The question here is which of 11 crystals of three elements has a band gap of 2.9 eV, within 0.1 eV. The band gap is calculated one candidate at a time with PBE in GPAW with local orbitals. The following table lists the candidates together with their known mean atomic mass.

| candidate | structure | mean atomic mass (u) |
|---|---|---|
| MgMnSe2 | Cm | 59.3 |
| AlIn2N3 | Cmc2_1 | 49.8 |
| MnZnTe2 | P312 | 93.9 |
| LiCo2S4 | spinel | 36.1 |
| HfZnO3 | R3c | 58.4 |
| Ge3SnO8 | C2/m | 38.7 |
| SnSiO4 | Cc | 35.1 |
| In3BAs4 | Pm | 81.9 |
| In3Sb2P | Cmcm | 103.2 |
| SnPbO3 | cubic perovskite | 74.8 |
| NaInF4 | R-3m | 35.6 |

In earlier results for crystals of three elements, crystals with a higher mean atomic mass were mostly found to have a smaller band gap. This is taken into account when selecting the next candidate.

Starting with In3BAs4, we obtain a band gap of 0.0 eV. To bring the value up, we go to a lower mean atomic mass. The candidate SnSiO4, at 35.1 u, gives 2.9 eV. Since this is within the tolerance of the target, no further crystals need to be examined.